Using UPET with PET-OMat-S, a series of runs is made to locate the pressure at which the lattice parameter a of SnAsF (half-Heusler) matches 6.14 Å to within 0.01 Å. Only the settings 0, 1.5, 3 and 6 GPa are available for these runs.

At 0 GPa, the starting point, the result is 6.22 Å. The value so far is too high. Since pressure usually shortens the lattice parameters, the next setting lies on the side this indicates, and 3 GPa gives 6.14 Å. The search therefore stops at 3 GPa, where the value of 6.14 Å meets the target of 6.14 Å. In all, two runs were needed.